Target: a mean nearest-neighbour distance of 2.6536 Å for ZrHfSe4 (P-4m2), within 0.0009 Å. I vary the pressure and calculate with WC, using SIESTA 5.4.2. The available settings are 0, 1, 2 and 3 GPa, and nothing in between.

I begin with 1 GPa and get 2.6595 Å. I need to correct a value that is too high. Given that pressure usually brings the atoms closer together, the setting to try is 2 GPa. It yields 2.6535 Å. This result is within the tolerance, so no further runs are needed.